Target: a formation energy of -0.787 eV/atom, within 0.050 eV/atom, among 9 crystals that contain tellurium. Each candidate is calculated in turn with SevenNet-l3i5 in SevenNet 0.13.0.

The mean atomic mass of every candidate is already known and is listed below.

| candidate | structure | mean atomic mass (u) |
|---|---|---|
| HgZnTe2 | R3m | 130.3 |
| MnCoTe2 | Pmma | 92.3 |
| Mg7Te2Se2S3 | Imm2 | 48.5 |
| AgSbTeSe | I-4m2 | 109.1 |
| Sc4TeSeO4 | Cmmm | 45.0 |
| Li3VTe3S | R3m | 60.8 |
| ZnCu2GeTe4 | Ama2 | 96.9 |
| Mg3Cd2Te3Se2 | Cm | 83.8 |
| Cd5Te4S | R3m | 110.5 |

Among crystals that contain tellurium, a higher mean atomic mass has mostly gone with a higher formation energy in earlier results, and the search uses this as a guide.

Starting with HgZnTe2 gives a formation energy of -0.307 eV/atom. That is too high, so a crystal with a lower mean atomic mass is next: Cd5Te4S, with a mean atomic mass of 110.5 u. It gives -0.481 eV/atom. Linear estimate from the last two results: a mean atomic mass of about 75.7 u. The closest candidate left is Mg3Cd2Te3Se2, at 83.8 u, which yields -0.810 eV/atom. The crystal meets the requirement, so no further candidates are checked. Total: three runs.